**Search among crystals of space group P-6m2 that contain nickel for a target formation energy**

Which of 12 crystals of space group P-6m2 that contain nickel reaches a formation energy of -0.37 eV/atom? A deviation of up to 0.01 eV/atom is accepted. The candidates are calculated one after the other, using PBE in GPAW. The candidates and their known mean atomic masses are as follows.

| candidate | mean atomic mass (u) |
|---|---|
| Ni3AgBi | 98.59 |
| Ni2PI | 68.81 |
| In2NiCu2Pd | 86.97 |
| Ni2Ru2SiGe | 70.04 |
| NbNi6Mo | 67.63 |
| InNi4Ge | 70.37 |
| NiCu5 | 62.74 |
| Ni5CuRu | 65.44 |
| Ni4Si3Ge3 | 53.69 |
| Al2Ga2Ni7 | 54.93 |
| Ni3SnBi | 100.75 |
| AlNi3Bi | 82.41 |

Earlier results for crystals of space group P-6m2 that contain nickel show a trend. Those with a higher mean atomic mass mostly have a higher formation energy. This guides the choice of candidates.

Run 1: Ni2Ru2SiGe. Result: -0.27 eV/atom. The value lies above the target. So the next candidate should have a lower mean atomic mass. Ni5CuRu is chosen, at 65.44 u. Its result is 0.09 eV/atom. Ni5CuRu did not bring the result closer. The mean atomic mass is only a rough guide. Since the value is too high, Al2Ga2Ni7 follows. Its mean atomic mass of 54.93 u is lower. The calculation gives -0.37 eV/atom. The condition is fulfilled by this crystal. No further candidates are examined.